**Finding a crystal with a given Young's modulus among crystals that contain niobium**

There are 10 crystals that contain niobium to choose from. The aim is a Young's modulus of 329 GPa, within 8 GPa. Candidates are calculated one after the other with PET-OMat-S in UPET.

The table below gives the volume per atom of each candidate, taken from earlier calculations.

| candidate | volume per atom (Å³) |
|---|---|
| Nb2Cr2C3 (I4/mmm) | 11.184 |
| TaNbCrMoC2 (P3m1) | 12.680 |
| NbP (rock salt) | 16.498 |
| HfNb2CN2 (P-3m1) | 11.482 |
| Nb4FeS8 (F-43m) | 19.585 |
| NbCoSi (P-62m) | 13.571 |
| Zr2Hf2Nb2C3N3 (Pm) | 11.947 |
| Nb4Al6Ag3Si3 (Pmm2) | 16.263 |
| Nb3V2N5 (I4/mmm) | 10.265 |
| NbMnB (P-62m) | 11.246 |

Among crystals that contain niobium, a larger volume per atom mostly goes with a lower Young's modulus. We use this to guide the search.

The first candidate is TaNbCrMoC2. Its Young's modulus comes out as 269 GPa.

The value is too low. A smaller volume per atom is called for, so Nb2Cr2C3 comes next (11.184 Å³). The result is 288 GPa.

Too low. We move to a smaller volume per atom and select Nb3V2N5, with 10.265 Å³. There the value is 331 GPa.

This is the crystal we were looking for.